Target: maximum zone-centre vibration frequency of Mg4AsCl5 (P-62m) equal to 320.93 cm⁻¹ within 0.70 cm⁻¹, varying share of Cl replaced by Br. Method PET-OMAD-S+D3(BJ), code UPET. There are no runs outside 0, 60, 80 and 100 %, so intermediate settings cannot be checked.

I began at 80 % and got 322.83 cm⁻¹. That is too high, and one run does not show which direction helps, so I ran 60 % as well: 323.20 cm⁻¹. That step went the wrong way, so next is 100 %, on the other side: 319.24 cm⁻¹. No setting hits the target. 80 % and 100 % are neighbours and bracket 320.93 cm⁻¹, but neither result is within the tolerance. The closest is 100 %, at 319.24 cm⁻¹. Linear interpolation between the two puts the target at about 91 %.

Each run mentioned above is listed below, in the order it was performed.

| share replaced (%) | max. vibration at Γ (cm⁻¹) |
|---|---|
| 80 | 322.83 |
| 60 | 323.20 |
| 100 | 319.24 |